The question here is which share of Zn replaced by Mg brings the lattice parameter a of ZnSiN2 (Pna2_1) to 5.352 Å, within 0.001 Å. We answer it with BLYP calculations in SIESTA. The possible settings are 0, 25, 50, 75 and 100 %. Runs at other values are not an option.

The search opens at 100 %, with a result of 5.371 Å. The opening run sat at one end of the range of settings, and its value was too high. With only one direction left to explore, we move to 75 %, which produces 5.362 Å. Drawing a straight line through the last two results puts the target near 47 %. We take 50 %, the closest setting on offer, and get 5.352 Å. This meets the target of 5.352 Å within the tolerance, so no further runs are needed. In all, the search took three runs.

For reference, here are all the runs, in the order they were carried out.

```
share replaced (%)  a (Å)
100                 5.371
75                  5.362
50                  5.352
```